This search looks for the strain along [11-20] under uniaxial stress that gives Si3N4 (P31c) a band gap of 6.644 eV, within 0.020 eV. All runs use PBE0@PBE in GPAW 26.7.0. Before these calculations, the geometries were relaxed with PBE. The available settings are 0, +0.8, +1.6 and +2.4 %. No others can be run.

The search starts at 0 %, which gives 6.767 eV.

Run one was at an extreme setting. The value was above the target. Only one direction is left to search. +1.6 % was tried next. Result: 6.615 eV.

0 % and +1.6 % bracket the target. So +0.8 % is tried next. Result: 6.692 eV.

+0.8 % and +1.6 % are adjacent settings. Their results bracket the target of 6.644 eV. Neither lies within the tolerance. The nearer one is +1.6 %, giving 6.615 eV. The target would be reached at about +1.30 % on a straight line between them.